Which of these 10 single layers has an ionisation energy of 8.4 eV, within 0.1 eV? We calculate the ionisation energy one candidate at a time with PBEsol+D3 in GPAW. Before these calculations, we relaxed all structures with PBEsol.

From previous calculations we know the band gap for every candidate. Here they are:

```
candidate  band gap (eV)
As2S3               1.94
Al4Te2SeS           1.60
CaMg2Br6            4.70
CaMg2Cl6            5.55
PbP                 0.67
As2Te3              0.75
As2Se3              1.38
SiP                 1.76
CaMg2I6             3.75
InSbTe2Se           0.56
```

In earlier results for single layers, those with a larger band gap have tended to show a higher ionisation energy, and we use that to choose the next candidate.

The search opens with Al4Te2SeS. Its ionisation energy is 5.6 eV. Since we fell short, the next candidate is CaMg2Cl6, whose band gap is larger at 5.55 eV. It comes out at 8.4 eV. This is the one we were looking for, found after two runs.